**Selecting from crystals that contain nickel by density of states near the Fermi level**

Which of 8 crystals that contain nickel has a density of states near the Fermi level of 0.5 states/eV per atom, within 0.1 states/eV per atom? We calculate the density of states near the Fermi level with BLYP in VASP, one candidate at a time. The crystal structures come from an earlier relaxation with PBEsol. The mean atomic mass of each candidate, known beforehand, appears below.

| candidate | structure | mean atomic mass (u) |
|---|---|---|
| MnFeNi5Ru | Pmm2 | 63 |
| FeCoNiPt | Pmmm | 92 |
| Co2NiCu | Cm | 60 |
| Ni2PdPtGe4 | Pm | 89 |
| MnFeNi3Pd3 | Pmmm | 76 |
| NiCu2Ag | P2_1/m | 73 |
| Ni3Cu3Sb2 | P-4m2 | 76 |
| MnFeNi5Pt | Pmm2 | 75 |

For crystals that contain nickel, earlier results link a higher mean atomic mass to a lower density of states near the Fermi level in most cases. The search uses this to pick candidates. The search begins with Co2NiCu, whose density of states near the Fermi level is 1.1 states/eV per atom. That is too high, so the next candidate has a higher mean atomic mass: Ni2PdPtGe4, at 89 u. It gives 0.3 states/eV per atom. The result falls short of the target. We move to a lower mean atomic mass and pick Ni3Cu3Sb2 (76 u), which gives 0.5 states/eV per atom. The result matches the target of 0.5 states/eV per atom within the tolerance. This is the crystal the search looks for.